Among 14 crystals of space group Pm, I searched for one with a formation energy of -1.400 eV/atom, within 0.060 eV/atom. The calculations used PBEsol in Quantum ESPRESSO, one candidate per run. The mean nearest-neighbour distance of every candidate is already known from earlier calculations. I have listed them below.

```json
[
  {"candidate": "Al3InPN3", "mean nearest-neighbour distance (Å)": 1.972},
  {"candidate": "Ca4BrClF6", "mean nearest-neighbour distance (Å)": 2.355},
  {"candidate": "Al3GaSbAs2P", "mean nearest-neighbour distance (Å)": 2.441},
  {"candidate": "PdIr2RuGe4", "mean nearest-neighbour distance (Å)": 2.472},
  {"candidate": "CdZnS2", "mean nearest-neighbour distance (Å)": 2.379},
  {"candidate": "GaInSbP", "mean nearest-neighbour distance (Å)": 2.503},
  {"candidate": "RbLiH2O2", "mean nearest-neighbour distance (Å)": 1.410},
  {"candidate": "Y2GaBN4", "mean nearest-neighbour distance (Å)": 1.817},
  {"candidate": "In3BN4", "mean nearest-neighbour distance (Å)": 1.871},
  {"candidate": "NbV2CN2", "mean nearest-neighbour distance (Å)": 1.956},
  {"candidate": "AlIn7AsP7", "mean nearest-neighbour distance (Å)": 2.500},
  {"candidate": "GaIn3N4", "mean nearest-neighbour distance (Å)": 2.051},
  {"candidate": "Hf5GeN8", "mean nearest-neighbour distance (Å)": 1.998},
  {"candidate": "Ni2CuAg3Sn2", "mean nearest-neighbour distance (Å)": 2.623}
]
```

For crystals of space group Pm, earlier results link the two properties. Those with a larger mean nearest-neighbour distance mostly have a higher formation energy. I picked candidates on that basis.

I started with NbV2CN2, which gives -0.865 eV/atom. Too high, so I picked Y2GaBN4, whose mean nearest-neighbour distance is smaller at 1.817 Å. Its result is -1.084 eV/atom. The value is too high. Next came RbLiH2O2, with a smaller mean nearest-neighbour distance of 1.410 Å. That gives -1.405 eV/atom. That matches the target of -1.400 eV/atom. The search ends with this crystal, after three runs.